## Locating the share of Ge replaced by Si at which MnPdGe (P-62m) reaches a target density

We search for the share of Ge replaced by Si at which the density of MnPdGe (P-62m) reaches 9.075 g/cm³ within 0.100 g/cm³, using LDA calculations in GPAW 26.7.0. The available settings are limited to 0, 33.3, 66.7 and 100 %.

At 66.7 %, the first calculation yields 8.427 g/cm³. This is too low, and a single run does not show which way to go, so we add a run at 0 %. It gives 9.429 g/cm³. A linear estimate from the last two runs places the target near 24 %. We run the closest available setting, 33.3 %, and obtain 8.881 g/cm³. None of the available settings gives a result within the tolerance. The results for the neighbours 0 % and 33.3 % enclose the target of 9.075 g/cm³, and 33.3 % lies nearest with 8.881 g/cm³. Interpolating linearly between them gives roughly 22 % for the target.